This section determines the strain along [0001] under uniaxial stress at which the mean nearest-neighbour distance of YSc2N3 (P-3m1) reaches 2.298 Å, within 0.001 Å. The answer is obtained from r2SCAN calculations in the unnamed plane-wave code. The available runs are restricted to the settings -2, -1, 0, +1 and +2 %.

The search starts at +1 %, where the result is 2.307 Å. It is known that stretching a crystal usually moves its atoms apart. With the present value too high, the appropriate next setting is −1 %, and it gives 2.298 Å. The result agrees with the target of 2.298 Å within the tolerance, so no further run is needed.